# Searching among crystals that contain selenium for a wanted band gap

The question here was which of the 9 crystals that contain selenium reaches a band gap of 2.50 eV to within 0.06 eV. I used B3LYP in VASP 6.6.1 and calculated the candidates one after the other. The crystal structures used here had already been relaxed with PBE+D3(BJ).

I started from the known mean atomic mass of the candidates, listed below.

```
candidate    structure  mean atomic mass (u)
In2TeSe            R3m                 109.1
Hf3Se2S4          P3m1                  91.3
GeSeS             Ima2                  61.2
BiSb3Te3Se3        R3m                 119.4
ScBiTeSe2          R3m                 107.9
SeS11               C2                  36.0
MoSeS            P-6m2                  69.0
W3MoSe2S6         Imm2                  83.1
Ga4Se3S           P3m1                  68.5
```

I chose the next candidate based on earlier results for crystals that contain selenium, where a higher mean atomic mass usually comes with a smaller band gap. My first calculation was for W3MoSe2S6, with a result of 1.74 eV. To bring the result up, I went to GeSeS, which has a lower mean atomic mass (61.2 u). Its result was 2.48 eV. So this is the crystal I was searching for, and I stopped at this point.